## Finding the shear strain between [1-100] and [11-20] that gives ReMo3Se2S6 (P3m1) the wanted mean nearest-neighbour distance

The question for ReMo3Se2S6 (P3m1) is at which shear strain between [1-100] and [11-20] its mean nearest-neighbour distance reaches 2.4076 Å, within 0.0008 Å. I am answering it with r2SCAN+D3(BJ) calculations in VASP 6.6.1. I can only run calculations at the following settings: 0, +1.5, +3 and +4.5 %.

I started at 0 %, which gives 2.4188 Å. Since the first value, taken at one end of the available settings, was too high, the remaining candidates all lie on a single side. Next comes +3 %, and it gives 2.4076 Å. This result lies within the tolerance, and I ended the search at this point.